The biaxial strain in the (0001) plane is sought at which BN (wurtzite) has a strain normal to the plane of -0.16 % (tolerance 0.03 %). Runs are done with PBE in VASP. Calculations are restricted to the settings -3, -1.5, +1.5 and +3 %.

A first run at +3 % gives a value of -0.34 %. The result so far is too low, and a crystal that is stretched in a plane usually gets thinner across it. On that basis the search continues with -1.5 %, which returns 0.17 %. Fitting a straight line to the last two results puts the target near +1.4 %. A run at +1.5 %, the nearest available setting, yields -0.17 %. That meets the target of -0.16 % within the set tolerance, so no further runs are needed.